**Band gap of Cd3SeS2 (Imm2) as a function of thickness of a film with (100) faces: locating a target value**

Using GPAW with HSE06@PBE, a series of runs is made to locate the thickness of a film with (100) faces at which the band gap of Cd3SeS2 (Imm2) matches 2.43 eV to within 0.03 eV. The crystal structures were relaxed beforehand with r2SCAN, a different method from the one used for the values here. The set of permitted settings is limited to 4.2, 6.3, 8.4 and 10.4 Å, and any run must use one of these.

The search begins at 6.3 Å, where the value is 2.52 eV. This is above the target, and a single run does not show which way to move, so a second run is made at 8.4 Å. It gives 2.42 eV. This falls within tolerance, so the search is complete after two runs.